For GaB3P2N2 (Imm2), the question was at which biaxial strain in the (010) plane its mean nearest-neighbour distance would equal 1.719 Å, to within 0.001 Å. Runs with LDA in SIESTA were made to answer it. The calculations were restricted to the settings -0.8, 0, +0.8 and +1.6 %, and no other values were accessible.

Starting at 0 %, the first result was 1.708 Å.

Because stretching a crystal usually moves its atoms apart, and the value obtained so far was too low, the appropriate next setting was +0.8 %. It gave 1.714 Å.

Drawing a straight line through the last two results placed the target near +1.47 %. The closest setting available was +1.6 %, and it gave 1.719 Å.

This was within the tolerance, and the search ended there.